Which of the 12 crystals that contain nitrogen reaches a band gap of 2.446 eV, within 0.100 eV? The candidates are calculated in turn with GLLB-SC, using GPAW. The calculations use structures that had previously been relaxed with PBEsol. The following table gives the known mean atomic mass of every candidate.

```
candidate,mean atomic mass (u)
Ca2NF (P-3m1),28.3
Ga2AsN (Cm),57.1
NaNbN2 (R-3m),36.0
TiSi5N8 (Pm),21.5
Y2Ga3InN6 (P31m),48.8
B2PN (Pmc2_1),16.7
BaSnC2S2N2Cl2 (Pm),44.3
Si5GeN8 (R-3m),23.2
YGa2N3 (Cm),45.1
Na2NbNO6 (R32),24.9
TiSi4GeN8 (F-43m),24.6
Sn3N4 (P6_3/m),58.9
```

The choice is guided by earlier results for crystals that contain nitrogen, which show that those with a higher mean atomic mass mostly have a smaller band gap.

Starting with Na2NbNO6, the band gap is found to be 4.337 eV.

The result exceeds the target. The next candidate therefore has a higher mean atomic mass: YGa2N3 (45.1 u), which gives 2.444 eV.

The result falls within the tolerance, and the search among the crystals stops here after two runs.